To find the pressure that gives ZrH2 (I4/mmm) a lattice parameter a of 3.5172 Å (within 0.0030 Å), I ran a series of PW91 calculations in ABINIT. The set of settings is fixed at 0, 4, 8 and 12 GPa, and runs outside that set are not possible.

I started at 0 GPa, which gives 3.5387 Å. Here it helps to recall that pressure usually shortens the lattice parameters. The value is currently too high, so the next run uses 8 GPa and gives 3.4973 Å. Fitting a straight line to the last two runs gives roughly 4.2 GPa. Taking the nearest available setting, 4 GPa, the result is 3.5167 Å. That falls within the tolerance around the target, which ends the search.